Among 13 crystals of space group C2/m, which one has a minimum direct gap of 1.074 eV, within 0.100 eV? Calculations with LDA in SIESTA 5.4.2 check one candidate at a time.

The table below gives the mean nearest-neighbour distance for each candidate. The values come from earlier calculations.

```
candidate   mean nearest-neighbour distance (Å)
Ga2SeS                                    2.367
BiSbS3                                    2.605
Mg2CdO3                                   2.116
Ba2TaBiO6                                 2.142
AgBiO2                                    2.073
Mg5ZnO6                                   2.087
Si3GeO8                                   1.773
HfO2                                      1.971
YAl2InN4                                  2.112
Si3Ge2SnN8                                1.854
AlInCu2O4                                 1.868
GaSbS3                                    2.405
Li2As3                                    2.455
```

Earlier results for crystals of space group C2/m help here. In these, the minimum direct gap is mostly smaller when the mean nearest-neighbour distance is larger.

1. The first candidate is AlInCu2O4. Its minimum direct gap comes out as 1.349 eV.
2. Too high. Next is HfO2, whose mean nearest-neighbour distance is larger (1.971 Å). The result is 5.176 eV.
3. This is further from the target, not closer. So the mean nearest-neighbour distance is not the only factor. We go on with the search after HfO2. Since the result was above the target, we moved to a larger mean nearest-neighbour distance and took BiSbS3 (2.605 Å), which gave 0.167 eV.
4. Linear estimate for the mean nearest-neighbour distance: about 2.490 Å. Nearest remaining candidate: Li2As3, with 2.455 Å. Result: 0.482 eV.
5. A straight line through the last two results puts the target at a mean nearest-neighbour distance of about 2.173 Å. Of those left, Ba2TaBiO6 comes nearest, with 2.142 Å. It gives 2.396 eV.
6. Draw a straight line through the last two results. It meets the target at a mean nearest-neighbour distance of about 2.358 Å. So we try Ga2SeS, whose mean nearest-neighbour distance is 2.367 Å. It gives 1.040 eV.

The result meets 1.074 eV. This is the crystal we sought, found after six runs.